For Si7C (C2/m), the biaxial strain in the (001) plane is varied until the mean nearest-neighbour distance reaches 2.156 Å within 0.001 Å, with each run calculated by r2SCAN in the unnamed plane-wave code. The choice is limited to 0, +0.75, +1.5 and +2.25 %, because runs were possible only at these settings.

Starting at 0 % gives a value of 2.140 Å. Up to this point the value was too low. It is known that stretching a crystal usually moves its atoms apart, so the search moved to +1.5 % and obtained 2.157 Å. This meets the target within the tolerance, which ended the search. By interpolation between the runs, exactly 2.156 Å corresponds to about +1.412 %.